**Selecting one of the films with (111) faces that contain tin by work function**

Using GPAW with PBEsol, the work function is calculated for candidates from 8 films with (111) faces that contain tin, one at a time, until one reaches 4.9 eV within 0.1 eV.

The mean nearest-neighbour distance of each candidate is known from earlier calculations and is listed below.

```
candidate       crystal structure                     film  mean nearest-neighbour distance (Å)
Sn(111)                       fcc                    8.2 Å                                 3.16
In4Au3Sn2(111)                  –  11 Å, Sn at the surface                                 2.83
Nb9Ga2Sn(111)                   –   7 Å, Ga at the surface                                 2.84
Pd3Sn(111)             Cu3Au type                    6.9 Å                                 2.78
Nb9Zn2Sn(111)                   –   7 Å, Zn at the surface                                 2.83
Sc3Sn(111)             Cu3Au type                    5.1 Å                                 3.09
Ag2Sn(111)                      –   8 Å, Ag at the surface                                 2.86
AgSn(111)                       –  10 Å, Sn at the surface                                 2.90
```

In earlier work on films with (111) faces that contain tin, those with a larger mean nearest-neighbour distance were mostly found to have a smaller work function. Candidates are picked with this in mind.

Sc3Sn(111) is taken first, and its work function is 3.7 eV. Since the result is below the target, Pd3Sn(111) is chosen next for its smaller mean nearest-neighbour distance of 2.78 Å. Its result is 4.8 eV. This crystal is therefore the one being looked for.